Crystals that contain niobium: search by maximum zone-centre phonon frequency without LO shift

This search goes through 11 crystals that contain niobium until one reaches a maximum zone-centre phonon frequency without LO shift of 582.18 cm⁻¹ within 20.00 cm⁻¹. Calculations use MACE-MPA-0 in MACE 0.3.16, one candidate at a time.

The volume per atom of each candidate is known from earlier calculations:

```
candidate     structure  volume per atom (Å³)
Ti2NbRu3         P4/mmm                  15.0
Nb2Mo2Si5Ge3       Amm2                  14.7
Nb2VWC4            Pmm2                  10.8
NbAsO4             Cmmm                  12.5
Hf5NbC3N3          P3m1                  11.8
Li4TiNb3          Im-3m                  14.9
TiNbAl2Co8          R3m                  12.3
TaNbWP3            P3m1                  15.0
NbMo          CsCl type                  16.9
Na2NbOsO6           R-3                  12.0
NbRhIr2O8          Imm2                  11.4
```

In earlier results for crystals that contain niobium, the maximum zone-centre phonon frequency without LO shift is mostly lower where the volume per atom is larger. The search relies on this within these crystals.

We start with Li4TiNb3. Its maximum zone-centre phonon frequency without LO shift comes out as 473.10 cm⁻¹. The result is below the target. We move to a smaller volume per atom and try NbAsO4 (12.5 Å³), which gives 585.11 cm⁻¹. It is the crystal that was looked for, found after two runs.